For SnO2 (Pbcn), the share of Sn replaced by Ge is sought at which the lattice parameter c equals 4.87 Å within 0.02 Å. All runs use rigid-ion Morse in LAMMPS. The data cover the settings 0, 25, 50, 75 and 100 % and no others.

The search begins at 50 %, with a result of 4.96 Å. Too high, and with only one point the trend is unknown. A run at 0 % gives 5.21 Å. Drawing a straight line through the two latest results puts the target near 68 %. At 75 %, the nearest setting, the result is 4.88 Å. That result meets the target of 4.87 Å within the tolerance, so no further runs are needed.